The aim is to find the pressure that brings the lattice parameter a of Ti5Se4 (I4/m) to 9.46 Å, within 0.01 Å. Each run is an HSE06 calculation in the unnamed code. For reference, the available settings are 0, 2.5, 5 and 7.5 GPa, and no others.

A first run is made at 7.5 GPa. The result is 9.40 Å. The current value is too low. From physics, pressure usually shortens the lattice parameters, so the search steps to 5 GPa. This gives 9.46 Å. That is close enough to the target of 9.46 Å, and the search stops here.